Which of 13 crystals of space group C2/m has a formation energy of -2.25 eV/atom, within 0.09 eV/atom? We calculate the formation energy with PBEsol in VASP 6.6.1, one candidate at a time. From earlier calculations we already know the mean nearest-neighbour distance of every candidate. Here they are:

| candidate | mean nearest-neighbour distance (Å) |
|---|---|
| Li2ZnGeO4 | 1.969 |
| Sc2AlInN4 | 2.158 |
| HfGe3O8 | 1.913 |
| ZrHfCN | 2.278 |
| W5Mo | 2.728 |
| SrCaPd4As4 | 2.656 |
| HfW3N4 | 2.182 |
| ZrHf3N4 | 2.239 |
| Al2Cu | 2.619 |
| MnFe2 | 2.415 |
| Si6GeSnO16 | 1.792 |
| Sn2Pb3Se2S3 | 2.909 |
| Co3Ni | 2.438 |

To choose the next candidate, we use a trend seen in earlier results for crystals of space group C2/m: those with a larger mean nearest-neighbour distance mostly have a higher formation energy. The first candidate is Si6GeSnO16, and its formation energy comes out as -2.50 eV/atom. The value is too low, so we choose HfGe3O8, which has a larger mean nearest-neighbour distance of 1.913 Å. The calculation gives -2.19 eV/atom. This is within the tolerance, so this crystal is the one we were looking for.